**Locating a wanted effective electron mass among crystals that contain gallium**

One candidate at a time, calculations with TPSS in VASP determine the effective electron mass until one of 11 crystals that contain gallium gives 0.23 mₑ within 0.01 mₑ.

Each candidate already has a calculated minimum direct gap from earlier work, listed here:

| candidate | structure | minimum direct gap (eV) |
|---|---|---|
| Ga3B2N5 | I-4m2 | 2.74 |
| GaInN2 | Pmc2_1 | 0.33 |
| AlGaSbP | Pmm2 | 0.47 |
| Ga2TeS2 | I4_1md | 2.33 |
| AlGa2N3 | P3m1 | 2.17 |
| Y2GaN3 | Cm | 1.21 |
| Al2Ga3InP6 | P3m1 | 1.08 |
| LiGaO2 | I4_1/amd | 3.73 |
| AlGaIn2O6 | P-6m2 | 2.15 |
| Ga3As2P | Imm2 | 0.86 |
| AlGa2SbAs2 | I-4m2 | 0.36 |

The search relies on a trend from earlier results for crystals that contain gallium: where the minimum direct gap is larger, the effective electron mass is mostly larger as well.

The search starts with Ga2TeS2, whose effective electron mass comes out at 0.44 mₑ.

Since the value lies above the target, the search picks AlGaSbP, whose minimum direct gap of 0.47 eV is smaller. It gives 0.15 mₑ.

A straight line through the last two results puts the target at a minimum direct gap of about 0.98 eV. Among the remaining candidates, Al2Ga3InP6 comes nearest (1.08 eV) and gives 0.18 mₑ.

A straight line through the last two results reaches the target at a minimum direct gap near 2.10 eV. Nearest among those left is AlGaIn2O6 (2.15 eV), with a result of 0.23 mₑ.

This matches the target of 0.23 mₑ, and the search ends after four runs.